Among 10 crystals of four elements, a crystal with a maximum zone-centre phonon frequency without LO shift of 650.6 cm⁻¹ (tolerance 20.0 cm⁻¹) was sought. Each candidate was calculated in turn with PBE in Quantum ESPRESSO 7.5. The volume per atom of each candidate was already known from earlier calculations and is listed below.

| candidate | structure | volume per atom (Å³) |
|---|---|---|
| Sc2TiSiO7 | Cm | 12.568 |
| InBSbP | R3m | 22.301 |
| Cu3TeS3Cl | R3m | 20.675 |
| BaCaHf2O6 | P4/mmm | 14.414 |
| Cs2AgBiCl6 | Fm-3m | 32.808 |
| MgZnHgTe3 | P3m1 | 33.636 |
| MgZnSeS | Pmm2 | 23.294 |
| Zn2CdTeS2 | Imm2 | 24.925 |
| HfAl2PbO6 | P4/mmm | 10.445 |
| Al2GaAs2P | Imm2 | 22.650 |

Among crystals of four elements, earlier data showed volume per atom and maximum zone-centre phonon frequency without LO shift mostly moving in opposite directions: a larger volume per atom usually meant a lower maximum zone-centre phonon frequency without LO shift. Candidates were picked accordingly. A first calculation for MgZnHgTe3 returned 253.9 cm⁻¹. With the result too low, the search moved to a smaller volume per atom: InBSbP (22.301 Å³), which gave 664.2 cm⁻¹. The requirement was met, and no further crystals were examined.